This search covers 9 crystals that contain arsenic. The target is a minimum optical phonon frequency of 38.8 cm⁻¹, within 2.0 cm⁻¹, calculated with PET-MAD-S 1.6 in UPET 0.3.1 for one candidate at a time.

From earlier calculations, the candidates have the following values of bulk modulus.

```
candidate	bulk modulus (GPa)
In6SbAs5 (Pm)	53
MgRu6As2P2 (Amm2)	200
Nb2Mo2As3C (P3m1)	186
AlGa2AsP2 (P3m1)	74
In4AsP2N (R3m)	71
In6AsP5 (Cm)	63
BePbAs2 (R3m)	57
Al6InSb5As2 (Imm2)	54
AlGaIn4As6 (Cm)	59
```

Among crystals that contain arsenic, a higher bulk modulus has in earlier results mostly gone with a higher minimum optical phonon frequency. The search makes use of this.

Starting with AlGaIn4As6, the result is 45.4 cm⁻¹.

The result exceeds the target, so the search turns to a lower bulk modulus. With Al6InSb5As2, whose bulk modulus is 54 GPa, the value is 37.9 cm⁻¹.

This crystal fulfils the requirement. No further candidates are examined.